**Finding the biaxial strain in the (0001) plane at which Ga8Se7S (P3m1) reaches a set band gap**

For Ga8Se7S (P3m1), find the biaxial strain in the (0001) plane at which the band gap comes to 1.29 eV within 0.03 eV. Each run is a calculation with PBEsol+D3(BJ) in GPAW 26.7.0. The crystal structures were relaxed beforehand with another method, PBE+D3(BJ). The setting must be one of -3.6, -2.4, -1.2 and 0 %, as no other runs are possible.

Starting at -1.2 %, the result is 1.02 eV. Since the value is too low and a single run gives no direction, a second run follows at 0 %, with 0.74 eV. A straight line through the last two runs reaches the target at about -2.4 %. The nearest available setting is -2.4 %, which gives 1.19 eV. Not far enough yet, so the search continues past the last setting to -3.6 %, with 1.31 eV. Here the result meets the target of 1.29 eV within the tolerance, and the search is finished.